At what biaxial strain in the (010) plane does the volume per atom of NbVW2S8 (Pmm2) come to 17.546 Å³, within a tolerance of 0.050 Å³? This is settled by calculations at the PBE+D3(BJ) level in VASP 6.6.1. Calculations are, however, available only at -1.5, -0.75, 0, +0.75 and +1.5 %, so the answer must be drawn from these settings alone.

At 0 %, the calculation yields 17.453 Å³. Because stretching a crystal usually gives it more volume, a value that is too low indicates which side of the range to explore. The next run, at +0.75 %, yields 17.680 Å³. No setting meets the requirement. The target of 17.546 Å³ lies between the results for 0 % and +0.75 %, which are neighbouring settings, but neither result is within the tolerance. The closer of the two is 0 %, with 17.453 Å³. Linear interpolation between them reaches the target at about +0.31 %.